**Tuning the density of Ga2CuAgSe4 (I-4) by biaxial strain in the (001) plane**

The question is at which biaxial strain in the (001) plane the density of Ga2CuAgSe4 (I-4) reaches 5.419 g/cm³, within 0.008 g/cm³. Calculations with PBE in VASP answer it. Runs are available only at -2, -1, 0, +1 and +2 %.

Run one is at 0 % and gives 5.376 g/cm³. So far the result is too low. Because stretching a crystal usually lowers its density, the search moved to -1 %. That run gave 5.418 g/cm³. This is within the tolerance of the target, so the search stops.